We search 9 crystals of three elements for a longitudinal speed of sound of 5.49 km/s, allowing 0.20 km/s either way. One candidate at a time, the longitudinal speed of sound is calculated with PET-OMat-S in UPET 0.3.1. Here are the values of mean nearest-neighbour distance for the candidates, known from earlier calculations.

| candidate | mean nearest-neighbour distance (Å) |
|---|---|
| Co2RhRu (C2/m) | 2.5717 |
| KAsS2 (R-3m) | 2.7657 |
| AlPtMo6 (Pm-3) | 2.5293 |
| Pb7Se3S4 (R3m) | 3.0355 |
| NbPtSi2 (P4/mmm) | 2.6806 |
| AlAgTe2 (P-3m1) | 2.8983 |
| Nb3MoN4 (P-6m2) | 2.2175 |
| CdHg5S6 (C2) | 2.4032 |
| ZrVN2 (P-6m2) | 2.1435 |

When choosing among crystals of three elements, it helps that a larger mean nearest-neighbour distance has mostly gone with a lower longitudinal speed of sound in earlier results for such crystals. We let this guide the search. We begin with Pb7Se3S4, which gives 3.25 km/s. Too low. The next candidate should have a smaller mean nearest-neighbour distance, so we pick NbPtSi2, with 2.6806 Å, and get 4.87 km/s. A linear estimate from the last two results suggests a mean nearest-neighbour distance of roughly 2.5448 Å. AlPtMo6, with 2.5293 Å, is the nearest candidate left, and its result is 5.62 km/s. That makes this crystal the one we wanted, and the search is done.